Longitudinal speed of sound of CdSe (wurtzite) as a function of share of Se replaced by Te

Target: a longitudinal speed of sound of 3.573 km/s for CdSe (wurtzite), within 0.020 km/s. Setting varied: share of Se replaced by Te. Method: PBEsol in VASP. The data set covers 0, 25, 50, 75 and 100 % and no other settings.

At 75 %, the first run gives 3.261 km/s. This is below the target, and the direction is not yet known. The next run is at 100 % and gives 3.199 km/s. This moved away from the target. So we go the other way, to 50 %. The result is 3.344 km/s. The last step went the right way but not far enough. The next run is at 25 %, further on. It gives 3.445 km/s. Still short of the target. We continue in the same direction to 0 %, which gives 3.581 km/s. This is close enough to 3.573 km/s. The search is complete. By interpolation between the runs, the value 3.573 km/s lies at about 1.5 %.